The question is at which pressure the lattice parameter a of Na2Au2TeSe (P4mm) reaches 4.299 Å, within 0.003 Å. Calculations with PBEsol in GPAW 26.7.0 answer it. Runs are available only at the following settings: 0, 0.5, 1 and 1.5 GPa.

Run one is at 0 GPa. It gives 4.358 Å. The result up to now is too high. The relevant fact is that pressure usually shortens the lattice parameters. This points toward 1 GPa. At 1 GPa the value is 4.317 Å. A linear estimate from the last two runs puts the target near 1.44 GPa. The run is made at 1.5 GPa, the closest setting. The result is 4.298 Å. This lies within the tolerance, and the search ends.